KF (rock salt): the pressure for a given minimum direct gap

The task is to find the pressure at which KF (rock salt) has a minimum direct gap of 9.01 eV, within 0.07 eV. The calculations use B3LYP in Quantum ESPRESSO 7.5. The crystal structures used here were relaxed beforehand with r2SCAN. Results can be obtained at 0, 4, 8 and 12 GPa only.

The first run is at 0 GPa and gives 8.48 eV.

The first run used an end setting. Its result is too low. So the remaining candidates all lie on one side. The run at 8 GPa comes next. It yields 9.44 eV.

Joined by a straight line, the last two runs reach the target at about 4.4 GPa. So the next run is at 4 GPa, the nearest setting available. It gives 9.02 eV.

This lies within the tolerance. The search ends after three runs.